Here the goal is an ionisation energy of 7.10 eV, to within 0.10 eV, among 12 films that contain germanium. I did the calculations one by one with PBEsol in GPAW. Earlier calculations give the mean nearest-neighbour distance of each candidate, listed in the table below.

```
candidate,crystal structure,film,mean nearest-neighbour distance (Å)
Si2GeC(010),Cm,8.5 Å,1.994
Cu2GeSe3(010),Cc,17.6 Å,2.371
GeO2(110),I-42d,9.0 Å,1.739
Al2Ge2O7(001),C2/c,13.7 Å,1.761
Ge2N2O(010),Cmc2_1,11.6 Å,1.792
Ge7C(11-20),P3m1,9.5 Å,2.270
HfGeTe4(110),Cmc2_1,11.5 Å,2.719
GeTe(001),rock salt,8.5 Å,2.767
HfGeO4(001),I4_1/a,5.2 Å,1.843
SiGeAs2O(010),Cc,12.7 Å,1.986
Si3Ge2C(100),Imm2,3.6 Å,1.989
GeS(11-20),R3m,5.6 Å,2.346
```

I chose the next candidate using a trend from earlier results: for films that contain germanium, a larger mean nearest-neighbour distance mostly means a lower ionisation energy.

1. For GeO2(110), my first candidate, the ionisation energy is 8.14 eV.
2. Since the value is too high, the next choice is Si2GeC(010), whose mean nearest-neighbour distance is larger at 1.994 Å. The result is 4.94 eV.
3. Fitting a straight line to the last two results, the target should be at a mean nearest-neighbour distance of roughly 1.822 Å. The closest remaining candidate is HfGeO4(001) (1.843 Å), which gives 7.45 eV.
4. With the value too high, the next candidate is SiGeAs2O(010), with a larger mean nearest-neighbour distance (1.986 Å). It yields 5.21 eV.

I'm wrapping this up after four runs without finding a suitable crystal. The results and the search rule both put the mean nearest-neighbour distance I need between 1.843 Å and 1.986 Å, with 7.10 eV as the goal. Of the remaining candidates, none lies in that interval. The best I have is HfGeO4(001), which came out at 7.45 eV.